For PdPt5Ge3 (Amm2), which pressure gives a density of 15.46 g/cm³ within 0.05 g/cm³? Calculations with PBE in CP2K decide. Given: calculations can be carried out at 0, 4, 8 and 12 GPa and at no intermediate or further setting.

Starting at 0 GPa: 15.10 g/cm³.

It is known that pressure raises the density. With the value too low, the search moves to 4 GPa, which gives 15.43 g/cm³.

That meets the target of 15.46 g/cm³ within the tolerance, so no further run is needed.